We sought the pressure at which the lattice parameter b of TaVO5 (Pm) reached 3.52 Å to within 0.01 Å, using PBE calculations in VASP. The search was limited to the settings for which runs were possible, namely 0, 5, 10 and 15 GPa.

The first run, at 5 GPa, gave 3.62 Å.

10 GPa came next and gave 3.56 Å. It was chosen because the value had been too high and pressure usually shortens the lattice parameters.

A linear estimate from the last two runs put the target near 13.3 GPa, so we ran at 15 GPa, the closest setting available. It gave 3.52 Å.

This met the target of 3.52 Å within the tolerance after three runs in total.